To find the biaxial strain in the (0001) plane that brings the mean nearest-neighbour distance of Zn2SiSnO6 (R3) to 1.8996 Å (within 0.0006 Å), I ran a series of rigid-ion Morse calculations with LAMMPS. For this one, runs can be done at 0, +1, +2 and +3 % and nowhere in between.

Starting at 0 %, the run gives 1.8922 Å. At this point the result is too low. The physics helps here: stretching a crystal usually moves its atoms apart. So +2 % is the sensible next step, and it returns 1.9034 Å. A straight line through the last two runs reaches the target at about +1.3 %. The nearest available setting is +1 %, which gives 1.8992 Å. That is within the tolerance, so the search stops here.